This record covers a search among 10 crystals of space group Cc for a band gap of 1.025 eV within 0.050 eV. The band gap of each candidate was calculated individually, using PBEsol in GPAW 26.7.0. All calculations used structures previously relaxed at the PBE level.

The table below gives the known mean atomic mass for every candidate.

| candidate | mean atomic mass (u) |
|---|---|
| SiSnN2O | 38.16 |
| HfSi2N4 | 41.53 |
| AlAgSeS | 61.47 |
| Mg2VInO6 | 31.04 |
| GaSbSe3 | 85.68 |
| TaSbO5 | 54.67 |
| Hf2N2O | 80.20 |
| TiSiN2O | 23.99 |
| GaCuAsCl | 60.91 |
| Si2GeN4 | 26.40 |

Previous results for crystals of space group Cc had shown that a higher mean atomic mass was mostly accompanied by a smaller band gap, and the next pick was based on this.

1. Run one was done for AlAgSeS and gave 1.321 eV.
2. Too high. The next candidate, Hf2N2O, had a higher mean atomic mass (80.20 u) and gave 2.329 eV.
3. Against expectation from the mean atomic mass, the result for Hf2N2O moved away from the target. The search was continued. Since the value exceeded the target, GaSbSe3 was chosen for its higher mean atomic mass of 85.68 u. The result was 1.056 eV.

This crystal satisfied the criterion, and the search was closed.